## Screening crystals of space group R-3m by effective electron mass

We search 12 crystals of space group R-3m for an effective electron mass of 0.327 mₑ, with a tolerance of 0.010 mₑ. Candidates are calculated one by one using PBEsol in VASP 6.6.1.

For each candidate the minimum direct gap is already known from previous calculations, as shown below.

```
candidate,minimum direct gap (eV)
YSc2Ga2N5,1.5
SrZnO2,3.0
Sr2PBr,1.5
CsLaSe2,2.3
Mg3ZnO4,3.3
Ca2Ga2HgO6,0.6
Cs4AsF,0.5
Cs2HF,3.4
Li4PCl,0.7
Sr2Ga2HgO6,0.6
KLaSe2,2.5
Ba2Ga2HgO6,0.6
```

For crystals of space group R-3m, earlier results link a larger minimum direct gap to a larger effective electron mass in most cases. The choice of candidates follows this rule. Starting with KLaSe2, we get 0.606 mₑ. We need a lower value and therefore a smaller minimum direct gap. The next candidate, Cs4AsF (0.5 eV), yields 0.192 mₑ. We need a higher value and therefore a larger minimum direct gap. The next candidate, YSc2Ga2N5 (1.5 eV), yields 0.395 mₑ. Since the value is above the target, the next choice is Li4PCl, whose minimum direct gap is smaller at 0.7 eV. The result is 0.321 mₑ. This crystal meets the target of 0.327 mₑ, and the search stops here.